**Finding the strain along [001] under uniaxial stress at which SrSnO3 (cubic perovskite) has the desired electronic permittivity**

The aim is to find the strain along [001] under uniaxial stress at which the electronic permittivity of SrSnO3 (cubic perovskite) comes to 4.51, within 0.01. Calculations with PBE in VASP 6.6.1 are used for this. Runs may be made at -2, -1, 0, +1 and +2 %. No other settings are possible.

The initial run at 0 % gives a value of 4.42. The value is too low, but a single run does not indicate the direction. A second run at -2 % gives 4.35. A straight line through the last two runs reaches the target at about +2.6 %. The nearest setting available is +2 %, which gives 4.51. This value meets the tolerance, and no further runs are needed.